Among 11 crystals that contain nitrogen, one with a minimum direct gap of 2.88 eV is sought, within 0.10 eV. The minimum direct gap comes from SCAN runs in VASP, one candidate after the other. The structures used here are PBE+D3(BJ) relaxations. The table lists the known mean atomic mass for each candidate.

| candidate | mean atomic mass (u) |
|---|---|
| Al2PN (P-6m2) | 24.7 |
| AlGaAsN (P-6m2) | 46.4 |
| AlB7N8 (Imm2) | 13.4 |
| SiPbN2 (P3m1) | 65.8 |
| ZrNCl (R-3m) | 46.9 |
| LaNbBr2N2 (Pmm2) | 69.9 |
| Zr2BrN2Cl (R3m) | 54.3 |
| AlB2N3 (Amm2) | 15.1 |
| B2PN (Pmm2) | 16.7 |
| Sn2BrN (Pmn2_1) | 82.8 |
| AlB3N4 (P-6m2) | 14.4 |

Earlier results for crystals that contain nitrogen show that those with a higher mean atomic mass mostly have a smaller minimum direct gap. This guides the choice of candidate.

LaNbBr2N2 comes first. Its minimum direct gap is 1.06 eV. Below the target. Al2PN has a lower mean atomic mass, 24.7 u, and gives 0.98 eV. Al2PN goes against the rule of thumb: its result lies further from the target. The mean atomic mass alone does not decide. The search goes on. Since the value is too low, AlB7N8 is tried next for its lower mean atomic mass of 13.4 u. It gives 3.13 eV. A straight line through the last two results puts the target at a mean atomic mass of about 14.7 u. AlB3N4 comes nearest among those left, at 14.4 u, and gives 2.88 eV. That matches 2.88 eV within the tolerance. The search stops after four runs.